## Selecting a crystal from crystals that contain beryllium by its refractive index

The refractive index of 13 crystals that contain beryllium is to be calculated with r2SCAN in the unnamed code, one candidate at a time, until one meets 2.491 within 0.040. The band gap of each candidate is known from earlier calculations and is listed in the following table.

| candidate | band gap (eV) |
|---|---|
| BeO (P4_2/mnm) | 8.1 |
| Mg4BeSe5 (I-4) | 3.5 |
| ZnBeTe2 (R3m) | 2.2 |
| MgBe4CdTe6 (P3) | 2.5 |
| Be4Se3S (P-43m) | 3.1 |
| Zn2BeSe2S (P3m1) | 2.5 |
| Be4Se3O (P-43m) | 2.1 |
| MgBe3Te4 (P-43m) | 2.5 |
| BeTeO4 (I-4) | 3.5 |
| BeCd2Se3 (Cc) | 1.8 |
| BeO (zinc blende) | 7.8 |
| BeCd3Se2S2 (Cmm2) | 1.8 |
| Mg3Be2CdTe6 (Cm) | 2.7 |

The choice of candidates was guided by earlier results for crystals that contain beryllium, in which a larger band gap mostly came with a lower refractive index. Starting with Mg4BeSe5, the calculated refractive index is 2.125. To raise the result, we choose a crystal with a smaller band gap, BeCd2Se3 at 1.8 eV, which gives 2.508. Since this result lies within the tolerance, the crystal is the one sought, and no further candidates were needed.